# Finding the biaxial strain in its plane that gives Ge3SnSe4 (single layer) a chosen band gap

The aim is to find the biaxial strain in its plane at which Ge3SnSe4 (single layer) has a band gap of 0.847 eV, within 0.020 eV. The runs were made with PBE in GPAW with local orbitals. Calculations can be run only at the settings -1.6, -0.8, 0, +0.8 and +1.6 %, so the answer has to be taken from among these values.

A first run is made at 0 %. It gives 1.104 eV. The value is above the target, and a single run does not show which way to go. A second run at -0.8 % gives 0.972 eV.

Following a straight line through the last two runs, the target lies near -1.56 %. The next run uses -1.6 %, the nearest setting, and gives 0.837 eV. The target, 0.847 eV, is reached within the tolerance, so the search ends.